## Volume per atom of crystals that contain tin: search for a target value

Which of 9 crystals that contain tin has a volume per atom of 16.4 Å³, within 0.6 Å³? The volume per atom is calculated with PBEsol in VASP 6.6.1, one candidate at a time.

The candidates and their known mean atomic masses are:

| candidate | structure | mean atomic mass (u) |
|---|---|---|
| Mg3SnO | Pm-3m | 41.52 |
| Si3SnC4 | P3m1 | 31.38 |
| Si5Sn7 | Pm | 80.95 |
| InSn | C2/m | 116.76 |
| Hf4TlSn2 | Cmmm | 165.11 |
| RbSn2N3O12 | R-3 | 30.94 |
| Co6HgSn | R-3m | 84.11 |
| Si2Ge3Sn2C | R3m | 65.44 |
| Nb15Sn | Pm-3m | 94.52 |

Earlier data on crystals that contain tin show that the volume per atom is mostly larger where the mean atomic mass is higher. This holds for crystals that contain tin and directs the search. The first candidate is Si3SnC4, with a volume per atom of 11.7 Å³. Too low, so the search moves to a higher mean atomic mass. Si2Ge3Sn2C, with 65.44 u, gives 21.5 Å³. A straight line through the last two points suggests a mean atomic mass of about 47.71 u, so Mg3SnO, with 41.52 u, is next. It gives 16.4 Å³. This crystal satisfies the target, and no further candidates are needed.